Out of 10 crystals that contain magnesium, one with a volume per atom of 10.0 Å³ is sought, within 0.5 Å³. Each candidate is calculated in turn with CHGNet 0.3.0 in the chgnet package. For each candidate, the mean atomic mass is already available:

```
candidate             mean atomic mass (u)
Mg2ZnCd4HgTe8 (Imm2)                   112
Mg2ZnCdO4 (C2/m)                        36
MgZnSeS (P3m1)                          50
MgSiN2 (Pna2_1)                         20
MgH2 (rutile)                            9
MgZnCu6 (P4/mmm)                        59
NaMgVO4 (Cmcm)                          23
MgPd (CsCl type)                        65
Mg3Cd (P6_3/mmc)                        46
MgF2 (rutile)                           21
```

Among crystals that contain magnesium, a higher mean atomic mass mostly goes with a larger volume per atom, according to earlier results. The search uses this as a guide.

First comes Mg2ZnCd4HgTe8, with a volume per atom of 35.0 Å³. That is too high, so the next candidate has a lower mean atomic mass: MgSiN2, with 20 u. It gives 10.9 Å³. The value lies above the target, so the next candidate needs a lower mean atomic mass. MgH2, with 9 u, gives 10.2 Å³. That matches the target of 10.0 Å³, so this is the crystal sought. The search stops here.